## Picking a crystal by formation energy among crystals of space group P4/mmm

The question is which of 8 crystals of space group P4/mmm has a formation energy of -2.931 eV/atom, within 0.090 eV/atom. I calculated the formation energy with MACE-MPA-0 in MACE, one candidate at a time.

The table below lists the mean nearest-neighbour distance of each candidate, as known from earlier calculations.

```
candidate,mean nearest-neighbour distance (Å)
TaNbCN,2.218
Ca2CuBiO4,2.253
Li2Hf2O5,2.151
Cs2NaLaCl6,3.006
ZrHfTi2N4,2.195
Ba3TiSn2O9,2.211
La2YTi3O9,2.122
FePt,2.697
```

For crystals of space group P4/mmm, earlier results suggest that those with a larger mean nearest-neighbour distance mostly have a higher formation energy too. That helps narrow down which candidate to try.

1. Starting with FePt, the calculated formation energy is -0.235 eV/atom.
2. Too high. Moving to a smaller mean nearest-neighbour distance, the next candidate is La2YTi3O9 (2.122 Å), which gives -3.274 eV/atom.
3. A straight-line fit to the last two points suggests a mean nearest-neighbour distance of about 2.187 Å. That makes ZrHfTi2N4 (2.195 Å) the best remaining pick, and it comes out at -1.729 eV/atom.
4. Going by a straight line through the last two results, the target sits at roughly 2.138 Å in mean nearest-neighbour distance. Next is Li2Hf2O5 (2.151 Å), the closest match left, at -2.907 eV/atom.

It's within the tolerance, so this is the one. Total: four runs.